Which of 11 crystals of space group I-4m2 has a minimum direct gap of 0.4 eV, within 0.1 eV? The minimum direct gap is calculated with PBEsol in Quantum ESPRESSO 7.5 for one candidate at a time. The mean nearest-neighbour distance of each candidate is known from earlier calculations:

```json
[
  {"candidate": "Al3P2N", "mean nearest-neighbour distance (Å)": 2.1624},
  {"candidate": "ZrSiO4", "mean nearest-neighbour distance (Å)": 1.8307},
  {"candidate": "Sc3Si2N3O4", "mean nearest-neighbour distance (Å)": 1.9085},
  {"candidate": "Zn3Hg2Te5", "mean nearest-neighbour distance (Å)": 2.6915},
  {"candidate": "Cd5SeS4", "mean nearest-neighbour distance (Å)": 2.5399},
  {"candidate": "ZnCd2Se3", "mean nearest-neighbour distance (Å)": 2.5461},
  {"candidate": "Ga4InN5", "mean nearest-neighbour distance (Å)": 1.9736},
  {"candidate": "B7P2N5", "mean nearest-neighbour distance (Å)": 1.6529},
  {"candidate": "AlGa2SbP2", "mean nearest-neighbour distance (Å)": 2.4237},
  {"candidate": "Cd5TeSe2S2", "mean nearest-neighbour distance (Å)": 2.6001},
  {"candidate": "MgZn2SeS2", "mean nearest-neighbour distance (Å)": 2.3719}
]
```

Among crystals of space group I-4m2, a larger mean nearest-neighbour distance mostly goes with a smaller minimum direct gap, according to earlier results. The search uses this.

The first candidate is Ga4InN5, with a minimum direct gap of 1.0 eV. Too high. Next is Al3P2N, with the larger mean nearest-neighbour distance of 2.1624 Å, giving 0.8 eV. By a linear estimate from the last two results, the target lies at about 2.5400 Å in mean nearest-neighbour distance. Next is Cd5SeS4 (2.5399 Å): 0.8 eV. Above target. Zn3Hg2Te5, whose mean nearest-neighbour distance is larger at 2.6915 Å, gives 0.2 eV. From a straight line through the last two points, the target corresponds to a mean nearest-neighbour distance of about 2.6410 Å. Cd5TeSe2S2, at 2.6001 Å, comes nearest among those left and yields 0.4 eV. This crystal is the one sought. Search complete.